For CoB (Pnma), the aim is to find the pressure at which the lattice parameter c becomes 3.8247 Å, within 0.0020 Å. This was done with PET-MAD-S 1.6, using UPET. I should say that runs are possible at 0, 2.5, 5 and 10 GPa and at nothing in between.

Starting at 0 GPa, the result was 3.8582 Å.

The value so far is too high. Since pressure usually shortens the lattice parameters, the next setting belongs on the side that corrects this, so I tried 5 GPa, which gives 3.8410 Å.

Drawing a straight line through the last two results puts the target at roughly 9.7 GPa. The closest setting I could use was 10 GPa, and it gave 3.8253 Å.

That meets the target within the tolerance, so there was no need to go further. In all, the search used three runs.

For reference, this is the full list of runs, in the same order as they were carried out.

| pressure (GPa) | c (Å) |
|---|---|
| 0 | 3.8582 |
| 5 | 3.8410 |
| 10 | 3.8253 |